# A target shear modulus among crystals that contain scandium

Among 11 crystals that contain scandium, I looked for one with a shear modulus of 79.83 GPa, within 4.00 GPa. I calculated the shear modulus with PET-OMAD-S in UPET 0.3.1, one candidate at a time.

For reference, this table shows the volume per atom of each candidate from earlier calculations.

| candidate | volume per atom (Å³) |
|---|---|
| Sc2Al3GaN6 (C2/m) | 9.46 |
| Sc3Rh2Ru (P-3m1) | 16.00 |
| MgScB4 (Pmmm) | 9.63 |
| Sc2AlBN4 (P4/mmm) | 9.56 |
| YSc2AlN4 (P1) | 11.38 |
| ScZrN2 (P4/mmm) | 11.42 |
| ScTa3Re2 (Imm2) | 17.68 |
| Sc3SnB (Pm-3m) | 19.49 |
| LaSc2AlN4 (P2/m) | 12.47 |
| Lu2Mg3Sc (P-3m1) | 24.03 |
| Sc6SnB2Sb (P4/mmm) | 19.37 |

For crystals that contain scandium, the earlier data suggest a pattern: the volume per atom and the shear modulus mostly move in opposite directions. So when I needed a lower shear modulus, I looked at candidates with a larger volume per atom.

The search began with Sc2Al3GaN6, which gave a shear modulus of 153.17 GPa. Since the result was too high, the next candidate needed a larger volume per atom. I chose ScTa3Re2, with 17.68 Å³, and got 68.78 GPa. From a linear estimate through the last two results, the target lies near a volume per atom of 16.60 Å³. The closest remaining candidate is Sc3Rh2Ru, at 16.00 Å³. It gave 64.74 GPa. Here Sc3Rh2Ru went the wrong way, contrary to the rule of thumb. Clearly more than the volume per atom matters, and I went on from there. Since the result was too low, the next candidate needed a smaller volume per atom. I chose LaSc2AlN4, with 12.47 Å³, and got 79.59 GPa. With this result within the tolerance, the search is over after four runs, and this is the crystal I was after.